# The pressure at which Al2InSb3 (P3m1) reaches a target effective electron mass

To find the pressure giving Al2InSb3 (P3m1) an effective electron mass of 0.16 mₑ (tolerance 0.01 mₑ), a series of LDA calculations was carried out in FLEUR MaX-R8.1. All structures used here had previously been relaxed with PBEsol. Results can only be obtained for 0, 1.5, 3 and 4.5 GPa.

The search begins at 0 GPa, which gives 0.04 mₑ. A value below the target from the first run, taken at an end of the range, leaves only one direction open. Next in that direction is 3 GPa, with a result of 0.16 mₑ. That is close enough to the target of 0.16 mₑ, and the search stops after two runs.